Calculations with PET-MAD-S 1.6+D3(BJ) in UPET 0.3.1 are used to find the pressure at which the lattice parameter a of SnS2 (CdI2 type) equals 3.621 Å within 0.003 Å. The choice is limited to 0, 1.5, 3, 4.5 and 6 GPa, since calculations are possible at these settings and at no others.

First, 0 GPa: the run gives 3.660 Å.

It is known that pressure usually shortens the lattice parameters. Because the current value is too high, the next run used 3 GPa and obtained 3.623 Å.

Since the result is within the tolerance, the search ends.